The question is which of 8 films that contain calcium has a work function of 3.5 eV within 0.1 eV. To answer it, we calculate the work function with PBEsol in Quantum ESPRESSO 7.5, taking the candidates one by one. The table below gives the mean nearest-neighbour distance of every candidate, taken from earlier calculations.

| candidate | crystal structure | film | mean nearest-neighbour distance (Å) |
|---|---|---|---|
| CaHfZnIr(110) | F-43m | 4.7 Å | 2.662 |
| CaHg(110) | CsCl type | 10.5 Å | 3.165 |
| BaCa(110) | CsCl type | 9.8 Å | 3.918 |
| CaPd2Ge2(100) | I4/mmm | 8.5 Å | 2.570 |
| Ca3TlHg(100) | – | 8 Å, Tl at the surface | 3.137 |
| CaAl2Si2(11-20) | P-3m1 | 6.2 Å | 2.574 |
| Sr2CaLa3(11-20) | – | 12 Å, Ca at the surface | 3.515 |
| CaSi(001) | Cmcm | 7.7 Å | 2.722 |

For films that contain calcium, earlier results suggest that the mean nearest-neighbour distance and the work function tend to move in opposite directions: a larger mean nearest-neighbour distance mostly comes with a smaller work function. This helps us choose among the candidates.

We start with Sr2CaLa3(11-20), whose work function comes out as 2.8 eV. Since the value is too low, the search turns to a smaller mean nearest-neighbour distance, choosing CaSi(001) (2.722 Å). It gives 3.5 eV. This crystal thus meets the target of 3.5 eV within the tolerance, and the search is complete after two runs.